One at a time, 10 crystals of space group Pm that contain phosphorus are calculated with PET-OMat-S+D3(BJ) in UPET until one has a bulk modulus of 81.5 GPa, within 1.0 GPa. The table lists the formation energy of each candidate from earlier calculations.

```
candidate      formation energy (eV/atom)
As3PSe6                             -0.09
In4SbAsP2                           -0.10
Al3InSbAsP2                         -0.28
Ga2In2Sb2AsP                        -0.10
Al4SbAsP2                           -0.35
Al3Ga2InP6                          -0.45
Ga4SbAsP2                           -0.24
Al4Ga3InAs2P6                       -0.42
Al2AsP                              -0.49
GaIn5P6                             -0.21
```

For crystals of space group Pm that contain phosphorus, earlier results link a higher formation energy to lower values of bulk modulus in most cases, which guides the choice of candidate.

The search starts with GaIn5P6: 66.6 GPa.

That is too low, so a crystal with a lower formation energy comes next: Al4SbAsP2, with -0.35 eV/atom. It gives 72.4 GPa.

Too low. Moving to a lower formation energy, the next candidate is Al3Ga2InP6 (-0.45 eV/atom), which yields 81.4 GPa.

The search therefore ends here with the crystal sought.